Which biaxial strain in the (11-20) plane gives GaInO3 (R3c) a density of 6.478 g/cm³, within 0.020 g/cm³? Runs with PBE in VASP 6.6.1 settle it. The available settings are -3, -1.5, 0, +1.5 and +3 %, and no others can be run.

The search starts at -3 %, with a result of 6.961 g/cm³. The value so far is too high. Since stretching a crystal usually lowers its density, the next setting is 0 %. It gives 6.705 g/cm³. By a straight line through the last two points, the target lies at about +2.7 %. +3 % is the nearest setting and gives 6.470 g/cm³. This meets the target of 6.478 g/cm³ within the tolerance, and the search ends after three runs.